For ZrNbN2 (P-6m2), the thickness of a film with (11-20) faces is varied until the mean nearest-neighbour distance is 2.040 Å within 0.005 Å. All runs use r2SCAN in the unnamed code. Runs are possible only at the following settings: 4.6, 6.1, 7.7 and 9.2 Å.

A first run at 6.1 Å yields 2.094 Å.

The result lies above the target, and a single run gives no direction. The run at 7.7 Å gives 2.122 Å.

The last step went the wrong way. On the other side, 4.6 Å gives 2.040 Å.

The result is within the tolerance, and the search stops.